# Finding a crystal with a set Fermi velocity among crystals of space group R3m

Of 12 crystals of space group R3m, we looked for one with a Fermi velocity of 6.528 ×10⁵ m/s to within 0.200 ×10⁵ m/s, calculating the Fermi velocity with PBEsol in SIESTA for one candidate at a time. The geometries used here came from an earlier relaxation with r2SCAN. The known mean atomic mass of all candidates is given below.

```
candidate  mean atomic mass (u)
HfNbCN                     74.4
TiMoCN                     42.5
TiVCN                      31.2
HfVCN                      63.9
In2SbN                     91.4
TiRuCN                     43.7
HfWCN                      97.1
TiAl2Co                    40.2
ZrMoSiC                    56.8
HfMoSiC                    78.6
TiWCN                      64.4
TiCrSiC                    35.0
```

We relied on a trend seen earlier for crystals of space group R3m, where those with a higher mean atomic mass mostly also had a higher Fermi velocity.

First, TiVCN was calculated and gave 4.278 ×10⁵ m/s.

The value fell short of the target, so we moved to a higher mean atomic mass and took HfVCN (63.9 u), which gave 4.040 ×10⁵ m/s.

The step to HfVCN led away from the target, against expectation, so the mean atomic mass did not tell the whole story. The search continued. Since the result was too low, we chose In2SbN, with a higher mean atomic mass of 91.4 u. It gave 4.827 ×10⁵ m/s.

To bring the value up, we picked HfWCN, with a higher mean atomic mass of 97.1 u, and obtained 6.550 ×10⁵ m/s.

It met the target of 6.528 ×10⁵ m/s, so no further crystals were examined.